Among 8 crystals of space group F222 that contain silicon, which one has a shear modulus of 157 GPa, within 2 GPa? Calculations with MACE-MPA-0 in MACE 0.3.16 check one candidate at a time.

Earlier calculations give the mean nearest-neighbour distance of each candidate. The table lists them.

| candidate | mean nearest-neighbour distance (Å) |
|---|---|
| TiNbSi2Ge2 | 2.610 |
| VMoSi4 | 2.498 |
| TiWSi4 | 2.526 |
| HfWSi4 | 2.589 |
| HfTiSi2Ge2 | 2.646 |
| Si3GeSn2 | 2.665 |
| ZrWSi4 | 2.592 |
| ZrMoSi4 | 2.600 |

Earlier results for crystals of space group F222 that contain silicon show that a larger mean nearest-neighbour distance mostly goes with a lower shear modulus. We use this to choose.

The first candidate is TiNbSi2Ge2. Its shear modulus comes out as 117 GPa. This is too low, so we need a smaller mean nearest-neighbour distance. TiWSi4 has 2.526 Å. Its result is 144 GPa. Below the target. The next candidate, VMoSi4, has a smaller mean nearest-neighbour distance of 2.498 Å. It gives 158 GPa. This crystal fits. The search stops here.